**Selection by mean nearest-neighbour distance among crystals that contain lutetium**

PET-MAD-S 1.6 calculations in UPET, one candidate at a time, seek a mean nearest-neighbour distance of 2.11 Å (within 0.03 Å) among 12 crystals that contain lutetium.

Each candidate's mean atomic mass is known beforehand and listed below.

| candidate | mean atomic mass (u) |
|---|---|
| LuScF6 (P2/m) | 41.74 |
| LuMgCuAs2 (P3m1) | 82.53 |
| LuF3 (P-3m1) | 57.99 |
| NaLuO2 (R-3m) | 57.49 |
| LuNi2B2C (I4/mmm) | 54.33 |
| LuYCl5F (I4mm) | 57.52 |
| Cs2NaLuCl6 (Fm-3m) | 67.65 |
| LuN (rock salt) | 94.49 |
| LuCu2Si2 (I4/mmm) | 71.65 |
| LuOs2Si2 (I4/mmm) | 122.32 |
| Lu2SeS (P4/mmm) | 115.24 |
| LuGaIn2O6 (R3) | 57.03 |

In earlier results for crystals that contain lutetium, the mean nearest-neighbour distance is mostly larger where the mean atomic mass is higher. Candidates are chosen accordingly. First candidate: LuN, giving 2.36 Å. The result is too high, so LuCu2Si2 follows, with a lower mean atomic mass of 71.65 u. It yields 2.46 Å. The result for LuCu2Si2 goes the wrong way, showing that mean atomic mass is not all that counts. The search continues. Since the value is too high, the search moves to a lower mean atomic mass: LuScF6 (41.74 u), giving 2.13 Å. The value falls inside the tolerance, so the search stops with this crystal.